### Adjusting the share of Zr replaced by Sn to obtain a given density in ZrO2 (P4_2/nmc)

The aim here is to find the share of Zr replaced by Sn that gives ZrO2 (P4_2/nmc) a density of 7.00 g/cm³ within 0.06 g/cm³. All calculations were done with r2SCAN in the unnamed plane-wave code. Only 0, 25, 50, 75 and 100 % can be used as settings.

Starting at 0 %, I obtain 6.04 g/cm³. The value from the first run, taken at an end of the range, was too low. The settings left to try all lie on the same side of it. Of these, 25 % is next, with a result of 6.32 g/cm³. A straight line through the last two runs reaches the target at about 86 %. The nearest available setting is 75 %, which gives 6.96 g/cm³. This falls within the tolerance, which ends the search after three runs.